The goal is a basal-plane lattice thermal conductivity at 300 K of 3.5 W/(m K), within 0.1 W/(m K). The candidates are 8 crystals that contain cadmium. We compute them one by one using PBEsol in the unnamed plane-wave code.

From earlier calculations, we already know the transverse speed of sound of each candidate. Here they are.

```
candidate	structure	transverse speed of sound (km/s)
CdAg2SiTe4	I-42m	1.6
Cd2HgS3	P3m1	1.7
MgCd3Te2Se2	P3m1	1.6
Zn3CdTe2Se2	P3m1	1.9
Cd4HgTe3Se2	R3m	1.5
MgCd5Te4Se2	P3m1	1.6
Mg2Cd2HgTe5	R3m	1.5
Al4CdAs4Se	R3m	2.8
```

Earlier results give us a hint for crystals that contain cadmium. Those with a higher transverse speed of sound mostly have a higher basal-plane lattice thermal conductivity at 300 K as well. We let this guide the choice.

We start with CdAg2SiTe4. The result is 1.4 W/(m K).

Too low. We move to Cd2HgS3, whose transverse speed of sound is higher at 1.7 km/s. That gives 3.5 W/(m K).

That is close enough to the target. This crystal is the one, and it took two runs to find.